The share of Gd replaced by Y at which GdScO3 (Pnma) has a longitudinal speed of sound of 7.43 km/s (tolerance 0.05 km/s) is determined from a series of r2SCAN calculations with the unnamed plane-wave code. Calculations are available only at 0, 25, 50, 75 and 100 %.

Run 1: 100 %, result 7.77 km/s.

Run 1 was placed at a boundary setting and returned a value above the target. All remaining candidates lie on one side of it. The next run, at 75 %, returned 7.44 km/s.

This is within the tolerance of the target, and the search ends.